# Looking among crystals of four elements for one with a given band gap

Among 10 crystals of four elements, which one reaches a band gap of 1.5 eV, within 0.2 eV? Candidates are calculated one by one with PBE in SIESTA. The crystal structures had been relaxed with r2SCAN before these calculations.

Already known for every crystal is the mean atomic mass, given in the table below.

| candidate | mean atomic mass (u) |
|---|---|
| Ba2LaCu3O7 (Pmmm) | 55 |
| LaZrNO2 (Pmma) | 55 |
| ZnCdSeS (R3m) | 72 |
| Sc4InBAs6 (P3m1) | 63 |
| ZrTaNb2N4 (Pmm2) | 64 |
| Si2GeSnO8 (Pmmm) | 31 |
| KSi2BO6 (P2_12_12_1) | 20 |
| ZrAl2PbO6 (I-42m) | 45 |
| Ta3Nb3CN2 (P3) | 96 |
| Mg2HfGeO6 (R3) | 40 |

Going by earlier results for crystals of four elements, those with a higher mean atomic mass mostly have a smaller band gap. This guides which one to try.

A first run on Mg2HfGeO6 yields 4.3 eV. With the last result too high, ZnCdSeS follows (mean atomic mass 72 u, which is higher), and it gives 0.7 eV. A straight line through the last two results puts the target at a mean atomic mass of about 65 u. Of those left, ZrTaNb2N4 comes nearest (64 u), and it gives 0.0 eV. Against expectation, ZrTaNb2N4 lands further from the target, which shows that mean atomic mass isn't the only factor. To bring the value up, ZrAl2PbO6 is next, as its mean atomic mass is lower (45 u). The result is 1.9 eV. Since the result is above the target, I picked LaZrNO2, with a higher mean atomic mass of 55 u, and got 1.4 eV. It falls within the tolerance, so the crystal has been found.